Finding a crystal with a given Debye temperature among crystals of space group I4_1md

The aim of this search is to find which of 10 crystals of space group I4_1md has a Debye temperature of 431.0 K, within 20.0 K. The Debye temperature is calculated with SevenNet-0 in SevenNet 0.13.0 for one candidate at a time. Earlier calculations provide the mean nearest-neighbour distance of each candidate, and the table below summarises them.

```
candidate  mean nearest-neighbour distance (Å)
NbN                                      2.248
Al2TeS2                                  2.337
YTaO4                                    2.020
RuWO4                                    1.982
NbP                                      2.533
CrMoB2                                   2.032
TaN                                      2.239
NbAs                                     2.638
LaAuSi                                   2.768
TiSiO4                                   1.800
```

The choice was guided by a trend seen in earlier results for crystals of space group I4_1md, namely that a larger mean nearest-neighbour distance mostly comes with a lower Debye temperature. The search begins with NbAs, for which the calculation gives 312.9 K. As this is below the target, the next candidate is NbP, whose mean nearest-neighbour distance of 2.533 Å is smaller. Its calculation yields 433.9 K. This value meets the target within the tolerance, so this crystal is the one being looked for.